Calculations with SevenNet-0 in SevenNet, done for one candidate at a time, are used to find which of 15 crystals of space group R3 has a shear modulus of 34.17 GPa, within 3.00 GPa. Known values of mean nearest-neighbour distance, from earlier calculations, are collected in the table below for all candidates.

```
candidate       mean nearest-neighbour distance (Å)
Al6AsP5                                       2.389
BaCaScNbO6                                    2.140
Sc2SnPbO6                                     2.117
ZrTiZn2O6                                     1.944
LaScAlBiO6                                    2.054
Mg2SiSnO6                                     1.901
ScGa2InS6                                     2.464
MgZn5Te6                                      2.690
ScTiAlBiO6                                    1.996
Sc2Al3GaIn2O12                                1.950
CsTlPb2F6                                     2.510
Ti2FeNiO6                                     1.924
V2AlGaO6                                      1.933
AlIn3O6                                       2.021
GaIn2BiSe6                                    2.688
```

For crystals of space group R3, earlier results point to a trend: a larger mean nearest-neighbour distance mostly comes with a lower shear modulus. The choice of candidates follows it.

The search begins with Sc2SnPbO6, which gives 52.08 GPa. For ScGa2InS6, chosen for its larger mean nearest-neighbour distance of 2.464 Å after a result that was too high, the calculation gives 21.05 GPa. Next is Al6AsP5, with a mean nearest-neighbour distance of 2.389 Å, closest among the remaining candidates to the estimate of 2.317 Å from a straight line through the last two results. It gives 33.46 GPa. This is the crystal that was looked for, and the search ends here.